I wanted to find the pressure at which the minimum direct gap of Si2GeCO8 (P3) reaches 4.409 eV, within 0.030 eV, using PBE calculations in VASP 6.6.1. Calculations can be carried out at 0, 5, 10 and 15 GPa and at no other setting.

I began with a run at 0 GPa, which gave 4.111 eV. I started at the end of the available range and got a value that was too low. That leaves only the settings on one side, and I continued with 5 GPa, which gave 4.401 eV. The result lies within the tolerance of the target, so no further runs are needed.